At which biaxial strain in the (001) plane does the strain normal to the plane of Cd4Te2SeS (Pm) reach 1.29 %, to within 0.20 %? Calculations with Stillinger-Weber in LAMMPS answer this. Calculations are limited to -3, -1.5, +1.5 and +3 %.

At +3 %, the first calculation gives −2.23 %.

So far the result is too low. It is known that a crystal that is stretched in a plane usually gets thinner across it. The search therefore moves to −1.5 %, which gives 1.16 %. This is close enough, and the search ends.